### Screening crystals that contain potassium by minimum direct gap

The question is which of 9 crystals that contain potassium has a minimum direct gap of 2.6 eV, to within 0.1 eV. We answer it with PBE calculations in VASP, one candidate at a time. Earlier calculations provide the formation energy for every candidate, as the following table shows.

| candidate | structure | formation energy (eV/atom) |
|---|---|---|
| K2Si2Pb2O7 | P-3 | −2.140 |
| K2ZrZnS4 | F-43m | −0.983 |
| K4BeP2 | R-3m | −0.390 |
| K3SbS4 | Cmc2_1 | −0.892 |
| RbKAu2 | Heusler | −0.275 |
| K5PS4Cl2 | Amm2 | −1.286 |
| KTlCl2 | P-3m1 | −1.489 |
| KSbO2 | R-3m | −1.211 |
| KLuTeS | R3m | −1.570 |

Earlier results for crystals that contain potassium show that those with a higher formation energy mostly have a smaller minimum direct gap, and this trend guides the choice among the candidates.

The first candidate, RbKAu2, gives 1.4 eV. To bring the value up, we select KSbO2, whose formation energy of −1.211 eV/atom is lower, and obtain 1.5 eV. Since the result is too low, the next candidate has a lower formation energy. For K2Si2Pb2O7 (−2.140 eV/atom), we obtain 3.3 eV. The last two results place the target at a formation energy of about −1.779 eV/atom on a straight line. Nearest among the remaining crystals is KLuTeS (−1.570 eV/atom), which gave 2.1 eV. Search terminated without result. From the results so far and the search rule, the sought crystal should have a formation energy between −2.140 eV/atom and −1.570 eV/atom. None of the untried candidates falls in this interval. Closest value obtained: 2.1 eV, for KLuTeS.